For LiZnP (half-Heusler), the goal is a mean nearest-neighbour distance of 2.2481 Å within 0.0080 Å, and PET-OMAD-S calculations in UPET are used to find the share of P replaced by N that achieves it. Runs were possible at 0, 25, 50, 75 and 100 % and at no other settings, which limits the question to these points.

We begin at 0 %, which yields 2.4556 Å.

With the first run at a limit of the range and its value too high, the search could move in one direction only. It turned next to 50 %, and the result was 2.2303 Å.

The results at 0 % and 50 % enclose the target, so 25 %, between them, is tried next. It yields 2.2510 Å.

The value is therefore acceptable, and the search concludes after three runs in total.